The aim was a volume per atom of 12.581 Å³ for AlFeBi2O6 (R3), with a tolerance of 0.010 Å³, reached by varying the strain along [0001] under uniaxial stress. All runs were done in MACE at the MACE-MPA-0 level. Runs were available for 0, +0.75, +1.5 and +2.25 %, and only for these.

A first run was made at +1.5 %. It gave 12.500 Å³.
+2.25 % was run next and gave 12.576 Å³. It lay on the side indicated by physics, since stretching a crystal usually gives it more volume and the value so far had been too low.
Since this met the target within the tolerance, the search was complete after two runs.